The pressure at which the lattice parameter b of Al3B5N8 (Amm2) comes to 12.296 Å, within 0.070 Å, is sought. Calculations were performed with rev-vdW-DF2 in Quantum ESPRESSO 7.5. No settings other than 0, 2, 4 and 6 GPa were considered in the calculations.

At 0 GPa, the first run yields 13.633 Å.
The next run used 2 GPa, which gave 12.930 Å. This setting was chosen on the side indicated by physics, since pressure usually shortens the lattice parameters and the preceding value was too high.
The target is estimated at about 3.8 GPa by a straight line through the two latest runs. The nearest setting that can be used is 4 GPa, and it gives 12.470 Å.
The last step went the right way but not far enough, so 6 GPa, further on, is taken next. It gives 12.120 Å.
The closest result, 12.470 Å, was obtained with 4 GPa, but it lies outside the tolerance, as does the result for the other neighbouring setting. Of the two settings, 4 GPa and 6 GPa, neither reaches 12.296 Å, which lies between their results. Linear interpolation gives about 5.0 GPa.

In the table below, the runs described above are given in chronological order.

| pressure (GPa) | b (Å) |
|---|---|
| 0 | 13.633 |
| 2 | 12.930 |
| 4 | 12.470 |
| 6 | 12.120 |